## LiGaO2 (P4/mmm): setting the volume per atom by strain along [100] under uniaxial stress

For LiGaO2 (P4/mmm), we search for the strain along [100] under uniaxial stress that gives a volume per atom of 8.73 Å³, with a tolerance of 0.01 Å³. The calculations use PBE in GPAW. Runs can only be done at the following settings: -3.6, -2.4, -1.2 and 0 %.

We start at 0 % and get 8.80 Å³.

We know that stretching a crystal usually gives it more volume. With the current value too high, that points towards -1.2 %, and the run there gives 8.72 Å³. That is close enough to 8.73 Å³, and the search ends after two runs.